Suppose a maximum atomic spin moment of 1.1 μB is required, within 0.1 μB. Which of 9 crystals that contain palladium provides it? We calculate candidates one at a time, using GPAW with r2SCAN. Before these calculations, all structures were relaxed with a different method, PBE. For each candidate, the density of states near the Fermi level from earlier calculations is listed here.

```
candidate	structure	DOS within 0.2 eV of the Fermi level (states/eV per atom)
FePd	R-3m	0.84
NiPd	R-3m	0.53
NiPd	WC type	1.49
Fe3Pd	P-6m2	1.04
FePd	CsCl type	1.11
Fe3Pd	Cu3Au type	0.96
MnCoNiPd	Pmm2	0.52
FePd	NiAs type	0.87
Ni3Pd	P-6m2	1.75
```

For crystals that contain palladium, a higher density of states near the Fermi level mostly goes with a smaller maximum atomic spin moment, as earlier results show. We use this to choose. Starting with Fe3Pd (P-6m2), the calculation gives a maximum atomic spin moment of 3.0 μB. To bring the value down, NiPd (WC type) is calculated (density of states near the Fermi level 1.49 states/eV per atom, higher): 1.0 μB. That result matches the target of 1.1 μB, and the search stops after two runs.